Which of 15 crystals of two elements reaches a density of 8.665 g/cm³ within 0.500 g/cm³? I address this with PET-OMat-S calculations in UPET, one candidate after another. The mean atomic mass is already known for every candidate and is listed below.

| candidate | mean atomic mass (u) |
|---|---|
| CaGa2 (cubic Laves) | 59.8 |
| CO2 (P6_222) | 14.7 |
| W4N3 (I4/mmm) | 111.1 |
| GaRu (CsCl type) | 85.4 |
| Fe3Co5 (Pmm2) | 57.8 |
| Ni2P (P-62m) | 49.5 |
| ZrO2 (P4_2/nmc) | 41.1 |
| LiC (WC type) | 9.5 |
| Co3Cu (P4/mmm) | 60.1 |
| NbRh3 (Cu3Au type) | 100.4 |
| ZnPb3 (Fm-3m) | 171.7 |
| Au5Pd3 (I4/mmm) | 163.0 |
| WP (zinc blende) | 107.4 |
| GeSn (C2/m) | 95.7 |
| CrH2 (I4/mmm) | 18.0 |

In earlier results for crystals of two elements, candidates with a higher mean atomic mass mostly showed a higher density. I choose the next candidate accordingly. ZnPb3 is calculated first and gives 9.843 g/cm³. The value lies above the target, so I select Au5Pd3, with a lower mean atomic mass of 163.0 u. I find 16.047 g/cm³. Against expectation, Au5Pd3 moves the result away from the target. The mean atomic mass clearly does not tell the whole story. Since the value is too high, the next candidate should have a lower mean atomic mass. I take GaRu (85.4 u), which yields 10.184 g/cm³. A straight line through the last two results puts the target at a mean atomic mass of about 65.3 u. Of the remaining candidates, Co3Cu (60.1 u) comes closest and gives 8.976 g/cm³. This crystal is the one sought, as its value is close enough to 8.665 g/cm³ to meet the tolerance.